**Search among crystals that contain silicon for a specified minimum direct gap**

A crystal with a minimum direct gap of 3.365 eV, within a tolerance of 0.090 eV, is sought among 11 crystals that contain silicon. Calculations are performed one crystal at a time, with PBEsol in FLEUR MaX-R8.1. The geometries were taken from an earlier relaxation with PBE.

The mean atomic mass is known for all candidates, as shown in the table.

| candidate | structure | mean atomic mass (u) |
|---|---|---|
| SiC3 | P-4m2 | 16.03 |
| HfSiC2 | R3m | 57.65 |
| AlCuSiSe4 | I-4 | 62.07 |
| SiSnC2 | P6_3mc | 42.70 |
| GeSiC2 | P-4m2 | 31.18 |
| TiSiO4 | F-43m | 23.32 |
| Si9Sn | I-4 | 37.15 |
| Si3GeO8 | Immm | 23.74 |
| Si3SnO8 | C2/m | 27.58 |
| CdSiAs2 | I-42d | 72.58 |
| HfSiC2 | P6_3mc | 57.65 |

In earlier results for crystals that contain silicon, the mean atomic mass and the minimum direct gap mostly move in opposite directions: a higher mean atomic mass goes with a smaller minimum direct gap. This trend is used in selecting the next candidate. HfSiC2 (R3m) was calculated first and yielded 1.204 eV. To bring the value up, the next pick had a lower mean atomic mass. It was TiSiO4, whose mean atomic mass was 23.32 u, and the result was 4.237 eV. A straight line through the last two results put the target at a mean atomic mass of about 33.19 u. Of the remaining candidates, GeSiC2 came nearest (31.18 u) and gave 1.765 eV. Joining the last two results by a straight line, the target corresponds to a mean atomic mass of approximately 26.09 u. The calculation for Si3SnO8, the nearest remaining candidate at 27.58 u, gave 3.017 eV. A linear estimate from the last two points places the target near a mean atomic mass of 26.58 u. The closest remaining candidate is Si3GeO8, at 23.74 u, which yielded 3.355 eV. The result lies within the tolerance, and the crystal is taken as the one that was looked for.